The aim is to find, among 13 crystals of space group I4/mmm, one with a density of 8.7 g/cm³, within 0.4 g/cm³. Candidates are calculated one after the other with PBE in the unnamed plane-wave code.

Candidates, with their mean atomic mass as already known:

```
candidate,mean atomic mass (u)
Yb,173.1
Li2P,15.0
Be3Sn,36.4
Ba2Au,157.2
SnSe3,88.9
ScSi2,33.7
Mg2Se,42.5
SiGe2N2,40.3
TiTa3,147.7
Mg2Cl,28.0
Hf4N,145.6
NaAl2O3,20.8
RbBr,82.7
```

For crystals of space group I4/mmm, earlier results link a higher mean atomic mass to a higher density in most cases. Candidates are chosen with this in mind.

1. The calculation for SiGe2N2 comes first and yields 4.4 g/cm³.
2. Too low. A crystal with a higher mean atomic mass is chosen, SnSe3 (88.9 u), and gives 5.4 g/cm³.
3. Below target, so the next candidate is Hf4N, with a higher mean atomic mass of 145.6 u. It gives 13.0 g/cm³.

Outcome: no crystal found. Taken together, the results and the search rule put the expected mean atomic mass between 88.9 u and 145.6 u. None of the candidates not yet computed falls in this interval. Closest value obtained: 5.4 g/cm³, for SnSe3.